# Screening crystals that contain silver for a target transverse speed of sound

The task is to find which of 9 crystals that contain silver has a transverse speed of sound of 1.167 km/s, within 0.040 km/s. The transverse speed of sound is calculated for one candidate at a time with r2SCAN in VASP 6.6.1. The following table lists the mean atomic mass, already known, for each candidate.

| candidate | mean atomic mass (u) |
|---|---|
| AlGaAg2S4 (I-42m) | 55.1 |
| In3AgP2Te2 (P-4m2) | 96.2 |
| TlAgS (Pnma) | 114.8 |
| Ba2Ag2BiSb (P-6m2) | 136.9 |
| Ca2InAgSe4 (I-42m) | 77.3 |
| Sc2AgAsSe2 (I-4m2) | 71.8 |
| TlAgTe (Pnma) | 146.6 |
| Al2GaAg3S6 (P31m) | 53.3 |
| TlAgSe (Pnma) | 130.4 |

Among crystals that contain silver, a higher mean atomic mass has in earlier results mostly gone with a lower transverse speed of sound, and the choice is made accordingly. Starting with Sc2AgAsSe2, the calculated transverse speed of sound is 1.402 km/s. This is above the target, so a crystal with a higher mean atomic mass is taken next: In3AgP2Te2, with a mean atomic mass of 96.2 u. It gives 1.970 km/s. The result for In3AgP2Te2 moved away from the target, contrary to the rule of thumb, so the mean atomic mass alone does not determine the outcome. The search continues. As the result lies above the target, TlAgTe is chosen next for its higher mean atomic mass of 146.6 u. It yields 1.171 km/s. With this result the target of 1.167 km/s is met within the tolerance, and the search among the crystals ends here.